Target volume per atom among crystals of space group Cmmm

The 9 crystals of space group Cmmm are searched for a volume per atom of 19.3 Å³, within 0.2 Å³, by calculating one candidate at a time with PBE in VASP.

Each candidate's mean atomic mass is known beforehand and listed below.

| candidate | mean atomic mass (u) |
|---|---|
| Co8Ni5B4 | 47.54 |
| TiMnO4 | 27.80 |
| HfTi3S4O4 | 42.86 |
| In3Ni2Au | 109.80 |
| TaNbSi2 | 82.51 |
| Ho4Co13B4 | 69.96 |
| SnTeO4 | 51.72 |
| Nd3Cr11B4 | 58.22 |
| CoNiCu2 | 61.18 |

Earlier results for crystals of space group Cmmm show that a higher mean atomic mass mostly goes with a larger volume per atom. This guides the choice among the candidates.

1. The search starts with Ho4Co13B4, whose volume per atom comes out as 13.3 Å³.
2. Too low. Next is In3Ni2Au, whose mean atomic mass is higher at 109.80 u, giving 19.4 Å³.

With the result inside the tolerance of the target, this crystal is the one sought. The search took two runs.